### Biaxial strain in the (001) plane as a control on the in-plane stress of Ti4Co4NiRu (P4/mmm)

Calculations with PBEsol in VASP 6.6.1 are used to determine the biaxial strain in the (001) plane at which Ti4Co4NiRu (P4/mmm) has an in-plane stress of 5.80 GPa, to within 0.60 GPa. It should be kept in mind that the calculations were restricted to -1.5, -0.75, +0.75 and +1.5 %.

We begin at -1.5 %, where the calculation yields -6.17 GPa. The current value is too low, and the physics offers a clear guide here: more stretching needs more tensile stress. Following this, the search turns to +0.75 %, where the value is 3.00 GPa. The last two runs, joined by a straight line, point to roughly +1.44 %. At +1.5 %, the closest setting available, the value is 5.91 GPa. This meets the target of 5.80 GPa within the tolerance, which concludes the search after three runs.